A band gap to order: choosing from crystals of space group Cm that contain sulfur

Which of 8 crystals of space group Cm that contain sulfur has a band gap of 1.657 eV, within 0.050 eV? I calculated the band gap with r2SCAN+D3(BJ) in the unnamed code, one candidate at a time. Before these calculations, I had relaxed the crystal structures with r2SCAN. The table gives the mean atomic mass of each candidate, which I knew beforehand:

```json
[
  {"candidate": "Mg2Cd2Te3S", "mean atomic mass (u)": 86},
  {"candidate": "La4C4SO3", "mean atomic mass (u)": 57},
  {"candidate": "MgCdTeS", "mean atomic mass (u)": 74},
  {"candidate": "La2C2SO", "mean atomic mass (u)": 58},
  {"candidate": "MgCd4Te4S", "mean atomic mass (u)": 102},
  {"candidate": "MgCdS2", "mean atomic mass (u)": 50},
  {"candidate": "La4C4S3O", "mean atomic mass (u)": 60},
  {"candidate": "Mg2Cd2TeS3", "mean atomic mass (u)": 62}
]
```

For crystals of space group Cm that contain sulfur, earlier results show a clear tendency: a higher mean atomic mass mostly comes with a smaller band gap. I let this guide the choice. I began with MgCdTeS and got 1.721 eV. The value is too high, so the next candidate has a higher mean atomic mass: Mg2Cd2Te3S, at 86 u, giving 1.661 eV. With this, the search is over: this crystal is the one I was after.